# Finding the biaxial strain in the (0001) plane that gives CrCuS2 (R3m) a chosen maximum zone-centre phonon frequency without LO shift

At what biaxial strain in the (0001) plane does the maximum zone-centre phonon frequency without LO shift of CrCuS2 (R3m) come to 406.0 cm⁻¹, give or take 0.5 cm⁻¹? This search answers the question with PBEsol calculations run in Quantum ESPRESSO. Runs are available at 0, +1, +2 and +3 % and at no other settings.

Starting at +3 %, we get a result of 395.3 cm⁻¹. With the starting setting at the edge of what is available and its result below the target, the search can only proceed in one direction. It moves to +2 %, where the calculation returns 398.5 cm⁻¹. Drawing a straight line through the last two points puts the target near -0.3 %. We run the closest available setting, 0 %, and obtain 405.9 cm⁻¹. The run at 0 % gives 405.9 cm⁻¹, which meets the target of 406.0 cm⁻¹. The search took three runs.